### Strain along [010] under uniaxial stress as a means to set the band gap of BaTeF6 (Fdd2)

For BaTeF6 (Fdd2), the band gap is to reach 5.10 eV, within 0.01 eV. The strain along [010] under uniaxial stress needed for this is found with PBEsol calculations in VASP 6.6.1. Values can be obtained at -2, -1, 0, +1 and +2 %, but not in between.

The first setting is 0 %. It gives 5.07 eV. This is too low. One run does not show which way to go. So a second run is made at -2 %. It gives 5.01 eV. A straight line through the last two points crosses the target at about +1.0 %. The run at +1 %, the nearest setting, gives 5.10 eV. This lies close enough to the target of 5.10 eV. The search stops after three runs.